The task in this entry is to find, among 10 crystals of the NiAs type, one whose Fermi velocity is 6.049 ×10⁵ m/s within 0.200 ×10⁵ m/s. Each candidate is calculated separately with PBE in GPAW 26.7.0. For each candidate, the table gives its mean nearest-neighbour distance from earlier calculations.

```
candidate,mean nearest-neighbour distance (Å)
CoSi,2.326
CuSe,2.603
FeSb,2.573
PdS,2.548
SnPb,3.205
MnBi,2.869
RhBi,2.806
InAs,2.885
SnSe,3.049
CoAs,2.412
```

For crystals of the NiAs type, earlier results show that a higher Fermi velocity mostly comes with a larger mean nearest-neighbour distance. This guides my choice among the candidates.

A first calculation, for PdS, gives a Fermi velocity of 3.643 ×10⁵ m/s. That is too low, so I turn to a crystal with a larger mean nearest-neighbour distance: InAs, whose mean nearest-neighbour distance is 2.885 Å. It gives 7.452 ×10⁵ m/s. The linear estimate through the last two points is a mean nearest-neighbour distance of 2.761 Å. The nearest candidate still open is RhBi, with 2.806 Å. The result is 6.018 ×10⁵ m/s. So this is the crystal the search was meant to find.